Search over shear strain between [001] and [110] for V3Ga (Pm-3n), target density of states near the Fermi level 1.72 states/eV per atom within 0.01 states/eV per atom, using PBE in VASP. The settings are limited to 0, +1.8, +3.6 and +5.4 %.

At +3.6 % the result is 1.77 states/eV per atom. Above target, direction unknown. Second run at +1.8 %: 1.79 states/eV per atom. Wrong way. Going to the other side, at +5.4 %: 1.71 states/eV per atom. This is within tolerance, and the search ends after three runs.